Target volume per atom for CsSnI3 (cubic perovskite): search over share of I replaced by Br

At which share of I replaced by Br does the volume per atom of CsSnI3 (cubic perovskite) come to 41.12 Å³, within 0.60 Å³? Calculations with r2SCAN in VASP are used to answer this. Calculations are available only at the following settings: 0, 33.3, 66.7 and 100 %.

Run 1 is made at 33.3 % and gives 45.66 Å³.

The value is too high. One run does not indicate the direction, so a second run follows at 100 %, giving 39.87 Å³.

The runs at 33.3 % and 100 % enclose the target, so the next run is placed at 66.7 %, yielding 42.78 Å³.

Neither 66.7 % nor 100 % gives a result within the tolerance of the target value, although the target of 41.12 Å³ lies between their results and no setting lies between them. The best available result is 39.87 Å³, at 100 %. By linear interpolation, the target would be reached near 86 %.